# Matching a target band gap within a set of crystals of space group P2/m

In this exercise, we search 13 crystals of space group P2/m for one with a band gap of 4.92 eV, to within 0.20 eV. Each candidate is calculated separately with GLLB-SC in GPAW. Before these calculations, all structures were relaxed with r2SCAN. Each candidate comes with a known mean atomic mass, shown in this table.

```
candidate  mean atomic mass (u)
TaVO5                      44.6
Zr3SiO8                    35.8
Zr2SiGeO8                  34.3
SiGe3O8                    31.2
Pb2TeSe                   155.2
Pb8TeSe6S                 143.2
Mg3CdF8                    28.1
TaNbO5                     50.6
Nb2O5                      38.0
Mg6ZnCdO8                  28.2
Mg3HgF8                    35.5
Pb8Se5S3                  134.3
SiSn3O8                    42.7
```

Among crystals of space group P2/m, earlier results show the band gap mostly falling as the mean atomic mass rises: a higher mean atomic mass usually means a smaller band gap. This guides the search.

Our first run is for Pb8Se5S3, which gives 1.01 eV.

That is too low, so the next candidate should have a lower mean atomic mass: TaNbO5, with 50.6 u. It gives 5.03 eV.

We are within the tolerance now, so the search stops here with this crystal after two runs.